The aim here is to find the pressure at which the volume per atom of BaSrRu2O6 (Fm-3m) equals 12.293 Å³ to within 0.030 Å³. The calculations use PBE as implemented in Quantum ESPRESSO 7.5. Calculations are available only at 0, 2, 4 and 8 GPa.

A first calculation at 0 GPa yields 12.857 Å³.

So far the value is too high. It is known that pressure lowers the volume per atom. The next run accordingly used 4 GPa and obtained 12.563 Å³.

A straight line through the last two runs reaches the target at about 7.7 GPa. The nearest available setting is 8 GPa, which gives 12.305 Å³.

The result is close enough to 12.293 Å³ to lie within the tolerance, so the search stops here.